# Finding the biaxial strain in the (001) plane that gives Os2Si3 (Pbcn) its wanted effective hole mass

The task: find the biaxial strain in the (001) plane that gives Os2Si3 (Pbcn) an effective hole mass of 0.7 mₑ, within 0.1 mₑ. We use PBEsol in VASP. The available runs use -1.5, 0, +1.5 and +3 %, and nothing lies in between.

The first run, at 0 %, gives 0.3 mₑ. The result lies below the target, and one run leaves the direction open. We therefore calculate at +1.5 % and find 0.4 mₑ. The value moves toward the target without reaching it. A run further on, at +3 %, returns 0.7 mₑ. With this value inside the tolerance, no further run is needed.